The task is to find the thickness of a hydrogen-capped film with (11-20) faces at which Si3Ge (R3m) has a minimum direct gap of 1.18 eV, within 0.04 eV. The calculations are carried out with r2SCAN in the unnamed plane-wave code. Calculations can only be run at the following settings: 3.9, 7.8, 11.6 and 15.5 Å.

The first calculation is made at 15.5 Å and gives 1.04 eV. At the extreme setting the value is too low. With no setting further out to try, the search has to continue on the opposite side, and 7.8 Å is the next candidate. Its result is 1.42 eV.

Between 7.8 Å and 15.5 Å lies the target, so we run at 11.6 Å and get 1.15 eV. As this falls within the tolerance, we stop the search, having made three runs in total.

The following table gathers the runs described above, listed in the order they were done.

```
thickness (Å)  minimum direct gap (eV)
15.5                              1.04
7.8                               1.42
11.6                              1.15
```